Looking through crystals that contain tin for a given maximum zone-centre phonon frequency without LO shift

This section describes a search among 12 crystals that contain tin for a maximum zone-centre phonon frequency without LO shift of 261.65 cm⁻¹, allowing 30.00 cm⁻¹. Candidates are calculated one at a time with PET-OMat-S in UPET 0.3.1.

For each candidate, the volume per atom is already known from earlier calculations, and we list it below.

```
candidate    structure  volume per atom (Å³)
SnPb2Te2Se       P-3m1                 32.78
In2CuAg3Sn2         Pm                 21.54
GeSn2N4             Pm                 15.36
CoNi4AgSn2         R3m                 14.02
Mn2CrSn        Heusler                 13.95
SiGe3SnPbN8         Pm                 13.70
InAu2PdSn4        P2/m                 24.51
Ca6SnBiN2        Fm-3m                 23.64
Ge2Sn3          P4/mbm                 24.68
Mg6SnAs           Amm2                 22.51
AgSn2Bi2Sb       P-6m2                 28.12
CuAg3Pd2Sn2         Pm                 17.45
```

To guide the choice, we rely on earlier results for crystals that contain tin: in these, a larger volume per atom is mostly found together with a lower maximum zone-centre phonon frequency without LO shift.

The first candidate is In2CuAg3Sn2. Its maximum zone-centre phonon frequency without LO shift is 149.96 cm⁻¹.

Since the value is too low, we choose CuAg3Pd2Sn2, which has a smaller volume per atom of 17.45 Å³. The calculation yields 170.54 cm⁻¹.

The result lies below the target, and we therefore turn to a crystal with a smaller volume per atom: CoNi4AgSn2, whose volume per atom is 14.02 Å³. It gives 214.09 cm⁻¹.

To raise the value, the next candidate is SiGe3SnPbN8, with a smaller volume per atom, namely 13.70 Å³. Its result is 866.03 cm⁻¹.

We are above the target, so a crystal with a larger volume per atom comes next. For Mn2CrSn, with 13.95 Å³, the value is 237.42 cm⁻¹.

With this value inside the tolerance, the search is complete after five runs, and this crystal is the one sought.